At which biaxial strain in the (010) plane does the mean nearest-neighbour distance of SnSiO4 (Cmmm) reach 1.829 Å, within 0.002 Å? You answer this with MACE-MPA-0 calculations in MACE. You can run the calculation only at -1.5, -0.75, 0, +0.75 and +1.5 %.

The search begins at 0 %, which gives 1.853 Å.

The current value is too high. From physics we know that stretching a crystal usually moves its atoms apart, so -1.5 % is the sensible next choice. It yields 1.829 Å.

The value is within the tolerance, and the search ends after two runs.